Using PET-OMAD-S in UPET, we searched for the pressure at which the lattice parameter c of Cu2IN (I-4m2) came to 12.05 Å, within 0.02 Å. Calculations could be done only for the settings 0, 2, 4, 6 and 8 GPa, and no values between or beyond these were available.

At 6 GPa, the first calculation gave 11.81 Å. At this point the value was too low. From physics, pressure usually shortens the lattice parameters. Following this, 2 GPa was run next and gave 12.05 Å. Since this lay within the tolerance, no further runs were needed, and two runs had been made in total.